For SnSiO4 (Pmn2_1), the effective hole mass depends on the biaxial strain in the (001) plane. Runs with PBE in VASP find the biaxial strain in the (001) plane that gives 1.57 mₑ, within 0.01 mₑ. The choice of setting is limited to -1, -0.5, 0, +0.5 and +1 %.

Start at 0 %. The run gives 1.64 mₑ. The result lies above the target. A second run at −1 % is needed to find the direction. It gives 1.55 mₑ. Between −1 % and 0 % the value crosses the target. A run at −0.5 % follows and gives 1.57 mₑ. The result is close enough to the target. No further run is needed.